For LiAlO2 (R-3m), runs with PBEsol in SIESTA search for the strain along [0001] under uniaxial stress that brings the volume per atom to 8.127 Å³, within 0.005 Å³. Runs are possible only at -1.5, -1, -0.5 and 0 %.

A first calculation at 0 % returns 8.164 Å³. Next is -1 %, chosen because stretching a crystal usually gives it more volume and the value so far is too high. It gives 8.094 Å³. Drawing a straight line through the last two points puts the target near -0.53 %, so -0.5 % comes next and gives 8.129 Å³. The target of 8.127 Å³ is met within the tolerance, and the search is complete after three runs.